**Which biaxial strain in the (0001) plane gives Sn5Se4S (R-3m) the wanted in-plane stress**

For Sn5Se4S (R-3m), the biaxial strain in the (0001) plane giving an in-plane stress of 0.57 GPa within 0.05 GPa is sought by calculation (PET-OMAD-S, UPET). Only the following settings are open for runs: -1, -0.5, +0.5 and +1 %.

Run 1, at -1 %, gives -0.50 GPa. Current value: too low. Since more stretching needs more tensile stress, the next setting is -0.5 %. Result: -0.25 GPa. Straight-line estimate: +1.14 %. Next run at the nearest available setting, +1 %. Result 0.54 GPa. The target was 0.57 GPa, and this result is within tolerance. Done.